For Si2GeC (Cm), the biaxial strain in the (010) plane is varied until the mean nearest-neighbour distance reaches 2.013 Å within 0.002 Å. All runs use PET-OMat-S in UPET. Only the settings -3.6, -2.4, -1.2 and 0 % are supported for runs.

At −3.6 %, the first run yields 2.002 Å.

The current value is too low. Since stretching a crystal usually moves its atoms apart, the next run uses −2.4 %, which gives 2.014 Å. At −2.4 % the value is 2.014 Å, which meets the target. The search ends after two runs.